Biaxial strain in the (001) plane and the maximum zone-centre phonon frequency without LO shift of YGa3 (Cu3Au type)

We look for the biaxial strain in the (001) plane that brings the maximum zone-centre phonon frequency without LO shift of YGa3 (Cu3Au type) to 212.5 cm⁻¹ (tolerance 1.0 cm⁻¹), calculating with r2SCAN in VASP. Runs are restricted to -3, -2, -1 and 0 %, and no other settings can be requested.

The first run, at -3 %, gives 233.2 cm⁻¹. -1 % is tried next and gives 218.4 cm⁻¹. It was the only direction left, because the first run used an extreme setting and its value was too high. The last two runs, joined by a straight line, point to about -0.2 %. The closest setting we can use is 0 %, giving 212.2 cm⁻¹. This meets the target of 212.5 cm⁻¹ within tolerance, and the search ends after three runs in total.